Which share of Pd replaced by Au brings the lattice parameter a of Pd (fcc) to 3.998 Å, within 0.010 Å, can be answered with PBEsol calculations in SIESTA, and that is what was done here. We can run the calculation at 0, 25, 50, 75 and 100 % and at no other setting.

Starting at 25 %, the calculation yields 3.926 Å. That is too low, and since a single run does not show which way to go, a second run was made at 75 %, giving 4.033 Å. Following a linear estimate based on the last two runs, the target lies near 59 %. The nearest available choice, 50 %, gives 3.975 Å. Both 50 % and 75 % were run, and the target of 3.998 Å sits between their results, but neither is close enough to count. Of the two, 50 % is closer at 3.975 Å. Drawing a straight line between the two results gives an estimate of about 60 %.

Putting the runs together in the order they were made gives the following table.

```
share replaced (%)  a (Å)
25                  3.926
75                  4.033
50                  3.975
```